## BaSrZr2O6 (P4/mmm): reaching a target density by varying the biaxial strain in the (001) plane

Our aim is a density of 5.518 g/cm³ for BaSrZr2O6 (P4/mmm), within 0.020 g/cm³, by choosing the biaxial strain in the (001) plane. We find the right setting through rigid-ion Morse calculations done with LAMMPS 22 Jul 2025. We are restricted here to a fixed set of settings, namely 0, +1.2, +2.4 and +3.6 %.

Our starting point is 0 %. There the result is 5.734 g/cm³. We know that stretching a crystal usually lowers its density. With the current value too high, this points to +2.4 % as the next setting, and the run there gives 5.517 g/cm³. This value is close enough to the target, so the search is finished.